This section finds the thickness of a film with (001) faces giving Ti2VC3 (Immm) a density of states near the Fermi level of 0.34 states/eV per atom, within 0.01 states/eV per atom, using LDA calculations in SIESTA. Input structures: relaxed with PBEsol. Runs exist for 4.5, 9, 13.5 and 18 Å only. Other settings are not covered.

Starting value: 0.37 states/eV per atom at 13.5 Å. This is too high. A single run does not show which direction lowers the value, so a second run is made at 18 Å. It gives 0.35 states/eV per atom. This is within the tolerance, and the search ends.